The task is set for CaF2 (Pnma). At which strain along [010] under uniaxial stress does its band gap come to 7.602 eV, within 0.005 eV? Calculations with PBEsol+D3(BJ) in SIESTA are used to answer this. A separate method, r2SCAN, was used earlier to relax the structures. Only the settings -3, -2, -1 and 0 % are available for runs.

At 0 %, a first value of 7.566 eV is obtained. Too low a value was returned by the first run. That run had been made at an extreme setting. For this reason the remaining candidates all lie on one side, and -2 % is taken next. The result is 7.632 eV.

The target is placed at about -1.1 % by a straight line through the last two runs. The run at -1 %, the nearest setting, gives 7.601 eV. This lies within the tolerance of the target. The search is finished after three runs.

All runs described above are listed below in the order in which they were made.

```
strain (%)  band gap (eV)
0                   7.566
-2                  7.632
-1                  7.601
```